Calculations with PBE in VASP 6.6.1 were used to find the strain along [110] under uniaxial stress at which ZnO (zinc blende) has a volume per atom of 12.47 Å³, within 0.01 Å³. No setting other than -2.4, -1.2, 0, +1.2 and +2.4 % is accessible to the calculations.

At 0 %, the first calculation gave 12.40 Å³.

So far the result is too low. It is known that stretching a crystal usually gives it more volume. The search therefore moves to +2.4 %. There the value is 12.47 Å³.

The run at +2.4 % gave 12.47 Å³, which meets the target of 12.47 Å³. The search took two runs.